For Re3N (P-6m2) I wanted the biaxial strain in the (11-20) plane at which the density reaches 19.40 g/cm³, within 0.04 g/cm³. I searched for it with PET-OMAD-S calculations in UPET. Runs can be done at 0, +1, +2 and +3 % and at no other setting.

At 0 %, the first run gave 19.66 g/cm³.

The current value is too high. Stretching a crystal usually lowers its density, so I chose +2 % as the next setting. It gave 19.18 g/cm³.

A straight line through the last two runs reaches the target at about +1.1 %. The nearest setting available is +1 %, and it gave 19.42 g/cm³.

Since this lies within the tolerance, no further runs were needed. The search took three runs in total.